A target minimum direct gap among crystals of space group R3m

The aim is a minimum direct gap of 0.56 eV, within 0.06 eV, among 11 crystals of space group R3m. Each candidate gets its own r2SCAN calculation in VASP. Structures were relaxed beforehand with PBE+D3(BJ). Already available for every candidate is the mean atomic mass, listed here.

```
candidate	mean atomic mass (u)
BiSbTe2Se	132.98
In2Sb2Te3Se3	109.29
WO2	71.95
CdPbTe2	143.70
BiSbTe3	142.71
Ga4TeSeS2	68.70
MoSeS	68.99
TiTeSe	84.81
SbAsTe2Se	106.17
In4Se3S	91.03
ScSb3Te2Se4	98.13
```

For crystals of space group R3m, past results show a higher mean atomic mass usually together with a smaller minimum direct gap. Candidates are picked accordingly.

1. SbAsTe2Se is calculated first and gives 0.32 eV.
2. Since this falls short, a candidate with a lower mean atomic mass is chosen: In4Se3S (91.03 u), which returns 0.77 eV.
3. The two most recent results, joined by a straight line, point to a mean atomic mass of roughly 98.10 u. ScSb3Te2Se4, with 98.13 u, is the nearest remaining candidate, and its calculation gave 0.50 eV.

Close enough to 0.56 eV. This crystal is the one, found after three runs.